The aim is to find the thickness of a film with (110) faces at which the electron affinity of CaCl2 (fluorite) reaches 2.083 eV, within 0.006 eV. Calculations with rev-vdW-DF2 in CP2K are used to answer this. Only the settings 4.7, 7, 9.4 and 11.7 Å were available for the runs.

The first run, at 4.7 Å, gives 2.249 eV. The opening run sat at one end of the available settings, and the value it produced was too high. The remaining candidates all lie on one side, so 7 Å comes next. Its result is 2.098 eV.

The last step brought the value closer but not far enough, so 9.4 Å is tried next, with a result of 2.082 eV. Since this falls within the tolerance, the search is finished.